At which share of Ge replaced by Si does the formation energy of Ge2Pb (P-6m2) reach 0.3660 eV/atom, within 0.0060 eV/atom? Calculations with PBE in VASP answer this. Runs are possible only at 0, 12.5, 62.5, 75 and 100 %.

First run: at 62.5 %, the value is 0.3480 eV/atom. Too low so far. To find the direction, we try 0 %. The result is 0.2365 eV/atom.

By a linear estimate, the target lies at about 73 %. The next run is at 75 %, the nearest available setting. It yields 0.3640 eV/atom. This is close enough to the target of 0.3660 eV/atom. The search is complete.